We ask at which biaxial strain in the (100) plane the mean nearest-neighbour distance of Al2Cu2SbPCl2 (C2) reaches 2.2999 Å, within 0.0010 Å. We answer this with PBE calculations in VASP. Calculations are available only at -1.6, -0.8, 0, +0.8 and +1.6 %.

We begin with -0.8 %, which gives 2.2862 Å. The result to date is too low. The next step follows from the fact that stretching a crystal usually moves its atoms apart. Setting +0.8 % gives 2.2993 Å. The search is complete after two runs, as this result lies within the tolerance.